For AlBN2 (P-6m2), we seek the pressure giving an effective electron mass of 0.68 mₑ, with a tolerance of 0.01 mₑ, from PBE+D3(BJ) calculations carried out in ABINIT. Calculations are available only at 0, 0.5, 1, 1.5 and 2 GPa.

The first run, at 0 GPa, gives 0.77 mₑ. Because the first run, at the end of the range, produced a value above the target, the search continued on the only side left. The run at 0.5 GPa gave 0.72 mₑ. Drawing a straight line through the last two results gives about 0.90 GPa for the target. At 1 GPa, the nearest setting available, the result is 0.68 mₑ. The target of 0.68 mₑ is thus met within the tolerance, and the search stops here.

The runs described above are listed below in the order in which they were made.

\begin{tabular}{lr}
\hline
pressure (GPa) & electron mass (mₑ) \\
\hline
0 & 0.77 \\
0.5 & 0.72 \\
1 & 0.68 \\
\hline
\end{tabular}